Setting the lattice parameter c of TaC (P3m1) through the pressure

At which pressure does the lattice parameter c of TaC (P3m1) reach 27.51 Å, within 0.02 Å? r2SCAN calculations in the unnamed code answer this. Calculations are available only at the following settings: 0, 2, 4, 6 and 8 GPa.

The run at 0 GPa comes first and gives 27.63 Å. The result is too high, and because pressure usually shortens the lattice parameters, the next setting is 2 GPa. It yields 27.54 Å.

The direction was right and the distance too short. At 6 GPa, the value is 27.36 Å. Between 2 GPa and 6 GPa the target is crossed, so 4 GPa is tried next, with a result of 27.45 Å. No available setting meets the target of 27.51 Å. The results for the neighbouring settings 2 GPa and 4 GPa bracket it, but neither lies within the tolerance. The closest is 2 GPa, with 27.54 Å. A straight line between the two results reaches the target at about 2.7 GPa.

The runs appear in the table below in the order in which they were carried out.

| pressure (GPa) | c (Å) |
|---|---|
| 0 | 27.63 |
| 2 | 27.54 |
| 6 | 27.36 |
| 4 | 27.45 |